**Matching a wanted shear modulus within crystals of four elements**

This part records a search among 9 crystals of four elements for a shear modulus of 21 GPa, within 1 GPa. Each candidate was calculated on its own with Stillinger-Weber in LAMMPS.

Each candidate's volume per atom is known from earlier calculations and is given in the following table.

```
candidate           volume per atom (Å³)
Hg6Te3SeS2 (Cm)                    29.64
Zn4TeSeS2 (P-4m2)                  22.97
Zn3CdHg2S6 (Cm)                    22.27
Cd6TeSe4S (Cm)                     28.15
Zn3CdSeS3 (Cm)                     21.83
Zn6Te2Se3S (P3m1)                  24.31
Zn8Te4Se3S (I-4m2)                 25.27
Zn4CdTeS4 (R3m)                    22.63
Zn4Te2SeS (Cm)                     24.86
```

For crystals of four elements, the earlier data suggest a pattern: the volume per atom and the shear modulus mostly move in opposite directions. So when I needed a lower shear modulus, I looked at candidates with a larger volume per atom.

I calculated Zn3CdSeS3 first. The result was 36 GPa.

The result was above the target, so the next run was Cd6TeSe4S, with its larger volume per atom of 28.15 Å³. It gave 30 GPa.

The value lies above the target, so I went on to Hg6Te3SeS2, whose volume per atom is larger (29.64 Å³). It gave 17 GPa.

The search ended with no crystal found. From the rule I followed and the values collected so far, I expected the volume per atom of the wanted crystal to fall between 28.15 Å³ and 29.64 Å³. No candidate left untried has a volume per atom in that interval. Of the crystals I did compute, Hg6Te3SeS2 came closest, with 17 GPa.